Determination of the biaxial strain in the (0001) plane that yields a target mean nearest-neighbour distance in Mn3CdTe4 (R3m)

At which biaxial strain in the (0001) plane does the mean nearest-neighbour distance of Mn3CdTe4 (R3m) attain 2.762 Å, within a tolerance of 0.001 Å? This question is addressed by SevenNet-0 calculations in SevenNet. In the present work, only the settings 0, +0.8, +1.6 and +2.4 % were accessible to calculation.

A first calculation is made at +2.4 %, giving 2.777 Å. The value obtained so far is too high. Since stretching a crystal usually moves its atoms apart, the next run used +0.8 %, which gave 2.768 Å.

A linear estimate based on the last two runs places the target near −0.27 %. The closest available setting is 0 %, which yields 2.762 Å. The value thus meets the target of 2.762 Å within the stated tolerance, and the search ends here after three runs.